**Finding the share of Cu replaced by Al at which Cu (fcc) reaches a set volume per atom**

Which share of Cu replaced by Al brings the volume per atom of Cu (fcc) to 12.606 Å³, within 0.200 Å³? Calculations with r2SCAN, done in VASP, settle this. The choice of setting is limited to 0, 25, 50, 75 and 100 %.

Run 1 is at 100 %. It gives 15.870 Å³. The value from the first run is too high. That run used an extreme setting, so only one direction is left. We take 50 % next. The result is 12.953 Å³. The last step went the right way, but not far enough. The next run is at 25 %. It gives 12.111 Å³. The target 12.606 Å³ falls between two neighbouring settings, 25 % and 50 %. Neither result is within the tolerance. The search stops here. The nearest result comes from 50 % and is 12.953 Å³. Interpolating linearly, the target would be reached at about 40 %.